Which of 13 crystals of space group I4/m comes to a shear modulus of 148 GPa, within 6 GPa? Calculations with PET-OMAD-S in UPET, made one candidate at a time, answer this. Earlier calculations give the mean nearest-neighbour distance for every candidate, as shown below.

```
candidate  mean nearest-neighbour distance (Å)
Sc4InN5                                  2.188
Y5AuTe4                                  2.934
Ba2CaWO6                                 2.134
ScAu4                                    2.852
Nb4C5                                    2.156
Ta4WC5                                   2.195
Ni4W                                     2.505
TiW4                                     2.720
Ti5S4                                    2.436
Hf5CN4                                   2.243
In2Te5                                   2.858
ZrTi4N5                                  2.085
CdPb4Te5                                 3.090
```

Earlier results for crystals of space group I4/m show that those with a larger mean nearest-neighbour distance mostly have a lower shear modulus, and I used this to guide the choice.

I began with Sc4InN5, which gave 135 GPa. To bring the value up, I chose ZrTi4N5, whose mean nearest-neighbour distance is smaller at 2.085 Å. Its result was 146 GPa. That places the crystal within the tolerance, and the search among the candidates ended there.